We want to find which of 11 crystals of two elements has a minimum direct gap of 2.911 eV, within 0.100 eV. We calculate the minimum direct gap for one candidate at a time with HSEsol in the unnamed plane-wave code. Before these calculations, we relax the crystal structures with rVV10. The following table gives the mean atomic mass for each candidate, which is known before the search.

| candidate | mean atomic mass (u) |
|---|---|
| WO2 (R3m) | 71.95 |
| BP (P6_3/mmc) | 20.89 |
| WTe2 (R3m) | 146.35 |
| SnS2 (CdI2 type) | 60.94 |
| CrCl3 (R-3) | 39.59 |
| WS2 (R3m) | 82.65 |
| BN (P6_3/mmc) | 12.41 |
| WSe2 (R3m) | 113.93 |
| ScCl3 (R-3) | 37.83 |
| GeCl2 (CdI2 type) | 47.84 |
| FeCl3 (R-3) | 40.55 |

Earlier results for crystals of two elements show that those with a higher mean atomic mass mostly have a smaller minimum direct gap. I use this to guide the choice.

1. For the first candidate, CrCl3, we obtain 3.909 eV.
2. With the result above the target, we turn to a higher mean atomic mass. The candidate WO2 has a mean atomic mass of 71.95 u and gives 2.170 eV.
3. We fit a straight line to the last two results and obtain a mean atomic mass of about 58.16 u for the target. The closest remaining candidate, SnS2 with 60.94 u, gives 2.091 eV.
4. The rule of thumb fails for SnS2, whose result lies further from the target. Clearly the mean atomic mass does not tell the whole story, and the search goes on. To raise the result, we look for a crystal with a lower mean atomic mass. FeCl3, at 40.55 u, gives 2.978 eV.

The result falls within the tolerance, so this is the crystal the search is after.